The target is a volume per atom of 8.38 Å³ for MnB (Pnma), with a tolerance of 0.01 Å³. The setting varied is the strain along [100] under uniaxial stress. Each run uses PBE in VASP. Calculations are available only at -1, 0, +1 and +2 %.

The search starts at 0 %. The result is 8.34 Å³. A result that is too low calls for a change of setting. The change is chosen because stretching a crystal usually gives it more volume. +2 % is taken next. It yields 8.42 Å³. The last two runs define a straight line. It meets the target at about +1.0 %. The next run is at +1 %, the nearest available setting, and gives 8.38 Å³. The result matches the target of 8.38 Å³ within the tolerance. No further run is needed.

All runs are collected in the following table. They appear in the order in which they were carried out.

```
strain (%)  volume per atom (Å³)
0                           8.34
2                           8.42
1                           8.38
```